To find the biaxial strain in the (001) plane at which Sb4Te3Se3 (P2/m) has a density of 6.372 g/cm³ within 0.005 g/cm³, runs at several settings are calculated with PET-OMat-S+D3(BJ) in UPET 0.3.1. Calculations are available only at -1, 0, +1 and +2 %.

Starting at 0 %, the result is 6.326 g/cm³.

The value found up to this point is too low. Stretching a crystal usually lowers its density, so the search moves to −1 %, where the result is 6.374 g/cm³.

The result is within the tolerance, and with that the search is complete after two runs.